Target: a band gap of 3.43 eV, within 0.01 eV, for LiNbO3 (R3c). Setting varied: isotropic strain. Method: PBEsol in the unnamed plane-wave code. Calculations are available only at 0, +0.75, +1.5 and +3 %.

Starting at +3 %, the value is 3.41 eV.

Starting from an end of the range gave a value that was too low. All remaining settings lie on one side, and +0.75 % is next. The result is 3.47 eV.

With the target bracketed by +0.75 % and +3 %, the next setting is +1.5 %, which yields 3.44 eV.

That result meets the target of 3.43 eV within the tolerance. The search stops after three runs.

Between the runs, interpolation gives about +2.000 % for a value of exactly 3.43 eV.